Finding the strain along [010] under uniaxial stress that gives Ge3SnO8 (Cmmm) the volume per atom we want

Our goal here is a volume per atom of 10.062 Å³ for Ge3SnO8 (Cmmm), within 0.020 Å³. We vary the strain along [010] under uniaxial stress and calculate each setting with PBEsol in GPAW 26.7.0. The runs are limited to -2.4, -1.2, 0, +1.2 and +2.4 %, and nothing in between.

We begin with +2.4 %, which gives 10.323 Å³. Right now we are too high. Here the physics helps: stretching a crystal usually gives it more volume. That points us to +1.2 %, which gives 10.220 Å³. A straight line through our last two results says about -0.6 %. We pick -1.2 %, the setting nearest to it, and get 10.024 Å³. Now the target sits between the results at -1.2 % and +1.2 %, so we run 0 %, which lies between them, and get 10.120 Å³. The target of 10.062 Å³ falls between the results for -1.2 % and 0 %, two neighbouring settings, but neither result lands within the tolerance. The closer one is -1.2 %, at 10.024 Å³. If we draw a straight line between the two results, it reaches 10.062 Å³ at about -0.7 %.